Biaxial strain in the (010) plane and the density of SiGe4 (Imma)

The target was a density of 4.89 g/cm³, within 0.01 g/cm³, for SiGe4 (Imma), to be reached by choosing the biaxial strain in the (010) plane. The calculations were done with PBEsol in GPAW 26.7.0. Only -2.25, -1.5, -0.75 and 0 % were available as settings for the runs.

At 0 %, the first result was 4.74 g/cm³. At this point the result was too low. It is known that stretching a crystal usually lowers its density, so the search moved to -0.75 %. This gave 4.79 g/cm³. The straight line through the two latest points met the target at about -2.25 %. At -2.25 %, the nearest available setting, the result was 4.89 g/cm³. That value was close enough to 4.89 g/cm³, and the search stopped there, having taken three runs.